**Screening of crystals that contain antimony for a specified maximum zone-centre phonon frequency without LO shift**

Which of 11 crystals that contain antimony has a maximum zone-centre phonon frequency without LO shift of 179 cm⁻¹, within 20 cm⁻¹? Candidates are calculated one by one, using optB88-vdW in SIESTA. Earlier calculations give the following values of mean nearest-neighbour distance for the candidates.

| candidate | structure | mean nearest-neighbour distance (Å) |
|---|---|---|
| NaSb | P4/mmm | 3.3232 |
| Zn2Ni2SbAs | P4mm | 2.5872 |
| Al3Sb2As | I-4m2 | 2.6206 |
| Na3Sb | P6_3/mmc | 3.1218 |
| TaSbO5 | I4mm | 1.9147 |
| NbSbF | R3m | 2.5137 |
| InSb | zinc blende | 2.8817 |
| Y4Bi3Sb | Pm-3m | 3.1396 |
| Cu3SbS4 | I-42m | 2.3477 |
| OsSb2 | Pnnm | 2.6814 |
| K2SrSb2O7 | I4/mmm | 2.1698 |

Earlier results for crystals that contain antimony show that those with a larger mean nearest-neighbour distance mostly have a lower maximum zone-centre phonon frequency without LO shift. This guides the choice of candidates.

The first calculation, for Zn2Ni2SbAs, yields 248 cm⁻¹.

Since the value is too high, the search moves to a larger mean nearest-neighbour distance and takes OsSb2 (2.6814 Å), which yields 219 cm⁻¹.

The straight line through the two latest results meets the target at a mean nearest-neighbour distance of about 2.8113 Å. Among the remaining crystals InSb, with 2.8817 Å, is closest, and its result is 169 cm⁻¹.

This is the crystal sought, and the search ends after three runs.